# On the dependence of the minimum optical phonon frequency of HfNbC2 (P4/mmm) on biaxial strain in the (100) plane

Calculations with PET-MAD-S 1.6, run in UPET, are used to locate the biaxial strain in the (100) plane at which the minimum optical phonon frequency of HfNbC2 (P4/mmm) comes to 166 cm⁻¹, with a tolerance of 1 cm⁻¹. Calculations are available at -1.6, -0.8, 0, +0.8 and +1.6 % and at no other settings.

At -0.8 %, the starting point, the result is 163 cm⁻¹. The value falls short of the target, but one run alone does not reveal which way the setting should change. A second run at +0.8 % gives 156 cm⁻¹. Fitting a straight line to the last two runs gives an estimate of about -1.49 % for the target. With -1.6 % as the nearest available setting, the result is 166 cm⁻¹. This lies within the tolerance of the target, and the search ends after three runs.